Search of crystals that contain lanthanum for a set value of band gap

The aim is to find which of 10 crystals that contain lanthanum has a band gap of 1.65 eV, to within 0.20 eV. The band gap is calculated with HSE06 in the unnamed code, one candidate at a time. The geometries were taken from an earlier relaxation with r2SCAN. The table below gives the known mean atomic mass of each candidate.

\begin{tabular}{lr}
\hline
candidate & mean atomic mass (u) \\
\hline
LaLuNb2S8 (I-4) & 63.01 \\
LaYAl2O6 (R32) & 37.78 \\
LaTaO4 (Cmc2\_1) & 63.98 \\
LaRhSi (P2\_13) & 89.97 \\
La2AlSi (Amm2) & 83.22 \\
SrLaFe2O5 (P4/mmm) & 46.47 \\
La2MgTiO6 (R-3) & 44.60 \\
La2GaIn (P4/mmm) & 115.59 \\
La2SbTe3 (P4/nmm) & 130.40 \\
La2Sc2Ga2InN7 (Imm2) & 51.43 \\
\hline
\end{tabular}

Previous work on crystals that contain lanthanum shows that a higher mean atomic mass usually goes with a smaller band gap. Within crystals that contain lanthanum, this serves as a guide when choosing which candidate to calculate.

1. The search starts with LaYAl2O6, which gives 6.18 eV.
2. The result is above the target, which points to a crystal with a higher mean atomic mass. LaRhSi, whose mean atomic mass is 89.97 u, gives 0.00 eV.
3. A linear estimate from the last two results places the target at a mean atomic mass of about 76.04 u. The nearest remaining candidate is La2AlSi, at 83.22 u, which yields 0.00 eV.
4. That falls short, so the next candidate is LaLuNb2S8, with a lower mean atomic mass of 63.01 u. The calculation gives 1.76 eV.

The search therefore ends here, after four runs, with this crystal as the answer.